# Required biaxial strain in its plane for a given mean nearest-neighbour distance of ZrHfS4 (single layer)

I want to know at what biaxial strain in its plane the mean nearest-neighbour distance of ZrHfS4 (single layer) comes to 2.5152 Å, within 0.0020 Å, and I determine this from PET-OMAD-S calculations run in UPET. Runs are available only at -3, -1.5, 0, +1.5 and +3 %.

A first calculation at 0 % yields 2.5338 Å.

It is known that stretching a crystal usually moves its atoms apart. The value I have is too high, so I stepped to -1.5 % on the appropriate side and obtained 2.5235 Å.

A straight line through the last two runs reaches the target at about -2.7 %. The nearest available setting is -3 %, which gives 2.5139 Å.

That meets the target within tolerance. I ended the search after three runs.